So here's the problem: for NiCu7Ag2Pt2 (Pmmm), what pressure gives a volume per atom of 12.268 Å³, to within 0.050 Å³? We'll work it out with PBEsol calculations in VASP. We can only run the calculation at a fixed set of settings, namely 0, 4, 8, 12 and 16 GPa.

We start at 0 GPa and get 12.800 Å³.

The current value is too high. It is known that pressure lowers the volume per atom. Following that, the next setting is 8 GPa, with a result of 12.294 Å³.

That meets the target of 12.268 Å³ within the tolerance. The search took two runs in total.